The question was what biaxial strain in the (100) plane brings the volume per atom of Na2NiH4Se2O10 (P-1) to 11.38 Å³, give or take 0.03 Å³. I searched for the answer with PBE in SIESTA. Any run I do has to be at one of -2, -1, 0, +1 and +2 %, as no other settings are possible.

I began with +1 %, which gave 11.26 Å³.

The last result was too low, and since stretching a crystal usually gives it more volume, +2 % was the sensible next setting. That run gave 11.40 Å³.

Close enough to the target, so I stopped here.

Exactly 11.38 Å³ should be reached near +1.86 %, interpolating between the results.